# Lattice parameter a of Sn3As2 (Pn-3m) as a function of pressure

For Sn3As2 (Pn-3m), we look for the pressure at which the lattice parameter a equals 6.621 Å within a tolerance of 0.003 Å. The answer is found by running PBEsol calculations in GPAW at several settings. Runs can be carried out at 0, 0.5, 1 and 1.5 GPa and at no other settings.

Starting at 0 GPa, the value obtained is 6.687 Å. The result up to here was too high. Given that pressure usually shortens the lattice parameters, the appropriate next setting was 1 GPa, and it gave 6.642 Å. A straight line through the last two runs reaches the target at about 1.47 GPa. The nearest available setting is 1.5 GPa, and the run there gives 6.621 Å. As this lies within the tolerance of the target, the search ended at this point.

All of the runs discussed so far are collected in the following table, in the order in which they were made.

```json
[
  {"pressure (GPa)": 0, "a (Å)": 6.687},
  {"pressure (GPa)": 1, "a (Å)": 6.642},
  {"pressure (GPa)": 1.5, "a (Å)": 6.621}
]
```